# Screening crystals of three elements by effective electron mass

Among 12 crystals of three elements I want to find one with an effective electron mass of 0.836 mₑ, within 0.060 mₑ. The effective electron mass is computed with HSE06 in the unnamed code for one candidate after another. Here is the band gap of each candidate, as found in earlier calculations.

| candidate | structure | band gap (eV) |
|---|---|---|
| AlAgS2 | P3m1 | 2.842 |
| MgSb2O6 | C2/m | 3.280 |
| YScO3 | Pmn2_1 | 3.739 |
| MgWN2 | P6_3/mmc | 1.556 |
| Zn2TeSe | P-4m2 | 1.979 |
| BiFeO3 | R3c | 3.507 |
| KNbO3 | R3m | 3.894 |
| MgHgS2 | P3m1 | 1.726 |
| AgAsN2 | I-42d | 1.949 |
| BaNiO2 | Cmcm | 2.779 |
| HgPb3S4 | P-43m | 0.669 |
| YTaO4 | Cmc2_1 | 5.197 |

Earlier results for crystals of three elements show that those with a larger band gap mostly have a larger effective electron mass. I use this to guide my choice.

1. To begin, I calculate MgHgS2 and obtain an effective electron mass of 0.163 mₑ.
2. That is too low, so I turn to a crystal with a larger band gap: MgSb2O6, at 3.280 eV. It gives 0.325 mₑ.
3. Since the value lies below the target, I choose a crystal with a larger band gap. This is KNbO3 (3.894 eV), which gives 0.817 mₑ.

The result lies within the tolerance of the target, which makes this the crystal I wanted.